Strain along [001] under uniaxial stress needed for the target minimum direct gap of Ga3SbAsP (Imm2)

Using HSE06@PBE in GPAW 26.7.0, we search for the strain along [001] under uniaxial stress at which the minimum direct gap of Ga3SbAsP (Imm2) equals 1.036 eV within 0.007 eV. The structures used here had been relaxed with PBEsol. Only the settings -1.2, 0, +1.2 and +2.4 % are available for runs.

The first run, at +1.2 %, gives 0.953 eV.

Too low. One point gives no direction, so the second run is at +2.4 %, giving 0.892 eV.

A straight line through the last two runs reaches the target at about −0.4 %. The nearest available setting, 0 %, gives 1.003 eV.

A straight line through the last two results meets the target at about −0.7 %, so we run at the nearest available setting, −1.2 %, and get 1.037 eV.

The result meets the target of 1.036 eV within tolerance, and the search is complete.